# Screening crystals that contain silicon for a required minimum direct gap

Target: a minimum direct gap of 1.7 eV, within 0.1 eV. Candidates: 11 crystals that contain silicon. Method: PBE+D3(BJ) in GPAW 26.7.0, one crystal per run. Before these calculations, all structures had been relaxed with PBE. The mean atomic mass is already known for every candidate and is listed below.

\begin{tabular}{lr}
\hline
candidate & mean atomic mass (u) \\
\hline
MgSiO3 (R32) & 20 \\
ZnSiO3 (R32) & 28 \\
SiGe3N4O2 (P1) & 33 \\
SnSiO4 (P-3m1) & 35 \\
Ca3SiO5 (R3m) & 25 \\
Al2SiGeO7 (Cm) & 24 \\
Ge2SiN4 (Imma) & 33 \\
SiGeO4 (C222\_1) & 27 \\
SiGeO4 (P-3m1) & 27 \\
SnSiO4 (Cc) & 35 \\
ZnSiN2 (R3m) & 30 \\
\hline
\end{tabular}

For crystals that contain silicon, previous results indicate that the minimum direct gap mostly falls as the mean atomic mass rises: a higher mean atomic mass tends to mean a smaller minimum direct gap. The choice of candidate follows this trend.

1. We start with Ge2SiN4. It gives 2.3 eV.
2. Too high. We move to a crystal with a higher mean atomic mass, namely SnSiO4 (P-3m1) (35 u), which gives 1.7 eV.

That meets the requirement, and this crystal is the one the search was after. The search took two runs.